This search seeks the pressure for which the minimum direct gap of CuBSe2 (I-42d) equals 1.60 eV within 0.01 eV. All runs are r2SCAN calculations in VASP. Only the settings 0, 3, 6 and 12 GPa are available for calculation.

The search starts at 0 GPa, which gives 1.72 eV. A value that is too high at the end of the range leaves only one direction open. This was the case for the first run. The next run used 3 GPa. The calculation gave 1.66 eV. Drawing a straight line through the last two runs gives about 6.0 GPa. At 6 GPa, the nearest available setting, the result is 1.60 eV. This is within the tolerance. The search is complete.